## Target mean nearest-neighbour distance of AlNi (CsCl type): scan over shear strain between [110] and [001]

The question was at which shear strain between [110] and [001] the mean nearest-neighbour distance of AlNi (CsCl type) would come to 2.47 Å, with a tolerance of 0.01 Å. Calculations with PBE in VASP were used to answer it. Runs were limited to 0, +1.5, +3 and +4.5 %, and the answer was sought among these settings only.

The search began with a run at 0 % and a result of 2.50 Å. The opening run sat at one end of the range of settings, and its result was too high. That left settings on one side only, and the run at +1.5 % that followed gave 2.49 Å. Drawing a straight line through the last two results gave about +4.5 % for the target. The run at +4.5 %, the nearest possible setting, gave 2.45 Å. A straight line through the last two runs reached the target at about +3.0 %. The nearest available setting was +3 %, which gave 2.47 Å. The value fell within the tolerance around the target of 2.47 Å, which ended the search.